Searching crystals that contain sulfur for a given refractive index at 589 nm with excitons

Among 8 crystals that contain sulfur, we seek a refractive index at 589 nm with excitons of 1.82, within 0.04. Each trial is one HSE06+BSE calculation in VASP 6.6.1. A separate method, HSE06+D3, was used to relax the structures first. The mean atomic mass of each candidate is already known:

```json
[
  {"candidate": "H4CSN2 (P2_1/c)", "mean atomic mass (u)": 9.5},
  {"candidate": "GeS2 (P2_1/c)", "mean atomic mass (u)": 45.6},
  {"candidate": "H4CSN2 (P-42_1m)", "mean atomic mass (u)": 9.5},
  {"candidate": "H4CSN2 (Pnma)", "mean atomic mass (u)": 9.5},
  {"candidate": "AlS (P6_3/mmc)", "mean atomic mass (u)": 29.5},
  {"candidate": "Mg2Al2Te2S3 (P-3m1)", "mean atomic mass (u)": 50.4},
  {"candidate": "HgS (Pnma)", "mean atomic mass (u)": 116.3},
  {"candidate": "H4CSN2 (Pmc2_1)", "mean atomic mass (u)": 9.5}
]
```

For crystals that contain sulfur, earlier results show that those with a higher mean atomic mass mostly have a higher refractive index at 589 nm with excitons, so the choice follows mean atomic mass. First, AlS. Its refractive index at 589 nm with excitons comes out as 2.74. Too high, so the next pick has a lower mean atomic mass: H4CSN2 (P-42_1m), 9.5 u, giving 1.84. So H4CSN2 (P-42_1m) is the crystal sought: 1.84, found after two runs.